Screening crystals of space group P-3m1 by elastic constant C11

Which of 12 crystals of space group P-3m1 has an elastic constant C11 of 121 GPa, within 2 GPa? We calculate the elastic constant C11 with LDA in CP2K 2026.2, one candidate at a time.

The mean nearest-neighbour distance of each candidate is known from earlier calculations and appears below.

```
candidate,mean nearest-neighbour distance (Å)
Al2Cd2Se5,2.48
Al2Ge2Te5,2.81
Al2Ge2S5,2.48
Sn6SeS5,2.86
GeBi2Sb2Te7,3.02
SbTe,3.01
Ga2SeS,2.38
Al2Ge2Se5,2.61
KTlBr2,3.21
ZnNiSn2,2.52
Sc2InN3,2.23
Sb2S3,2.69
```

The choice follows a trend seen in earlier results for crystals of space group P-3m1. Those with a larger mean nearest-neighbour distance mostly have a lower elastic constant C11.

1. For Al2Ge2Te5, the first candidate, the calculation gives 92 GPa.
2. The result stays under the target. The next candidate, Sb2S3, has a smaller mean nearest-neighbour distance (2.69 Å) and gives 100 GPa.
3. The last two results, joined by a straight line, call for a mean nearest-neighbour distance near 2.37 Å. Among the candidates left, Ga2SeS at 2.38 Å comes nearest and gives 113 GPa.
4. A straight line through the last two results puts the target at a mean nearest-neighbour distance of about 2.19 Å. Of the remaining candidates, Sc2InN3 comes closest (2.23 Å) and gives 424 GPa.

After four runs, no candidate remains in the expected range. Judging by the results and the rule behind the search, the wanted crystal should have a mean nearest-neighbour distance between 2.23 Å and 2.38 Å. No untried crystal lies there. The closest result comes from Ga2SeS, with 113 GPa.